Using GPAW with PBE, we looked for the share of In replaced by Ga at which InAs (zinc blende) attains a lattice parameter a of 5.9608 Å, accepting results within 0.0200 Å. Runs are available at 0, 25, 50, 75 and 100 % and at no other settings.

Our first calculation was done at 100 %. It yields 5.7668 Å.

Because the first run was already at a limit of the range and came out too low, the remaining choices all fall on one side. 75 % was next in line and produced 5.8737 Å.

A straight line through the last two runs reaches the target at about 55 %. The nearest available setting is 50 %, which gives 5.9736 Å.

This is within the tolerance of the target value, so the search ends here after three runs.